Which of 10 crystals that contain boron has a minimum direct gap of 1.2 eV, within 0.1 eV? We calculate the minimum direct gap with optB88-vdW in CP2K 2026.2, one candidate at a time. The starting point is the formation energy of each candidate, which earlier calculations supply as follows.

```
candidate       formation energy (eV/atom)
AlBN2 (Cmm2)                       -0.9984
GaB4N5 (R3m)                       -0.9416
B6As (R-3m)                        -0.1668
AlB4N5 (R3m)                       -1.2236
B2AsN (P-6m2)                       0.6064
B6Bi (R-3m)                         0.1966
Ga2B3As5 (R3m)                      0.0765
B6Sb (R-3m)                         0.0384
Sc2GaB3N6 (Cm)                     -0.9991
AlB3N4 (Imm2)                      -1.0427
```

The choice of the next candidate follows a trend seen in earlier results for crystals that contain boron: a higher formation energy mostly comes with a smaller minimum direct gap. A first calculation, for AlB4N5, returns 4.4 eV. We are above the target and move to B6Bi, whose formation energy of 0.1966 eV/atom is higher. This gives 1.2 eV. The calculation for B6Bi gives 1.2 eV, which meets the target. The search takes two runs in all.